Goal: find a crystal among 9 crystals that contain boron with a band gap of 2.86 eV ± 0.10 eV. Each candidate gets its own LDA run in GPAW. The geometries used here were relaxed with rVV10 first.

For reference, the mean atomic mass of each candidate, known beforehand:

```
candidate,mean atomic mass (u)
InB3As2N2 (Pmm2),41
Al2B2P3N (P-6m2),23
GaB3As2N2 (Pmm2),35
AlB3P4 (C2/m),23
Ga2B2AsN3 (Pmm2),35
LiHgB2C2 (P-3m1),42
Al2B2PN3 (P-6m2),19
AlBN2 (P-6m2),16
BN (P-6m2),12
```

Among crystals that contain boron, a higher mean atomic mass has mostly gone with a smaller band gap in earlier results, so the search uses that as a guide. I started with Ga2B2AsN3, which gives a band gap of 0.99 eV. That's too low, so next is a crystal with a lower mean atomic mass: Al2B2P3N, at 23 u. It gives 0.86 eV. Against the rule of thumb, Al2B2P3N moved away from the target. Mean atomic mass is a guide, not the whole story. With the result too low, BN is chosen for its lower mean atomic mass of 12 u. It yields 4.16 eV. The last two results, joined by a straight line, point to a mean atomic mass of about 16 u. Among the candidates left, AlBN2 is nearest, with 16 u, and gives 2.87 eV. This crystal fits the target of 2.86 eV. The search ends here.